Finding a target band gap among crystals that contain zinc

The question is which of 11 crystals that contain zinc has a band gap of 4.07 eV, within 0.08 eV. We calculate the band gap one candidate at a time with M06-2X in VASP. The crystal structures had been relaxed beforehand with r2SCAN. For reference, the known values of mean atomic mass are:

| candidate | mean atomic mass (u) |
|---|---|
| Mg2ZnHgTe2S2 (Fmm2) | 79.2 |
| ZnO (wurtzite) | 40.7 |
| Zn2SO (Pmc2_1) | 44.7 |
| Mg2ZnHgTe3S (Cm) | 91.2 |
| ZnGeN2 (Pna2_1) | 41.5 |
| Mg2ZnHgTe4 (I-42m) | 103.1 |
| Zn2GaCuTe4 (I-42m) | 96.8 |
| Mg2ZnHgTeS3 (Cm) | 67.3 |
| ZnS (wurtzite) | 48.7 |
| Mg2ZnHgS4 (I-42m) | 55.4 |
| Zn3Se2S (P3m1) | 64.4 |

Earlier work on crystals that contain zinc gives a useful rule of thumb: higher mean atomic mass, mostly smaller band gap. That is what steers the next pick.

For the first candidate, ZnGeN2, the band gap is 6.76 eV. The result is above target, so a higher mean atomic mass is called for. Mg2ZnHgTe4 has 103.1 u and comes out at 4.11 eV. This is the crystal we were looking for, so the search stops after two runs.